The aim is to establish, by PET-OMAD-S calculations in UPET 0.3.1, the biaxial strain in the (0001) plane at which the mean nearest-neighbour distance of ZnHgSe2 (P3m1) equals 2.5019 Å to within 0.0005 Å. Runs are limited to -0.5, 0, +0.5 and +1 %, and no intermediate settings are available.

At 0 % the result is 2.5052 Å. The value so far is too high. Since stretching a crystal usually moves its atoms apart, the next setting is -0.5 %, on the side this indicates. It gives 2.5017 Å.

The value falls within tolerance, which concludes the search after two runs. By interpolation between the runs, the value would be exactly 2.5019 Å at roughly -0.471 %.